Search over share of Cs replaced by Rb for a target volume per atom of Cs4Au7Sn2 (R-3m)

Runs with PBEsol in VASP 6.6.1 were carried out on Cs4Au7Sn2 (R-3m) to find the share of Cs replaced by Rb that gives a volume per atom of 30.58 Å³, within 0.04 Å³. Only the settings 0, 25, 50, 75 and 100 % are available for the runs.

A first run was made at 50 %, giving 30.18 Å³.
This value is too low, and from a single run the direction of the correction cannot be told, so a second run was made at 75 %. It gave 29.98 Å³.
Since the last step moved away from the target, a run on the other side, at 25 %, was made and gave 30.41 Å³.
A linear estimate from the last two runs places the target near 5 %. The closest available setting is 0 %, where 30.59 Å³ was obtained.
The search was completed after four runs: 0 % gives 30.59 Å³, which meets the target.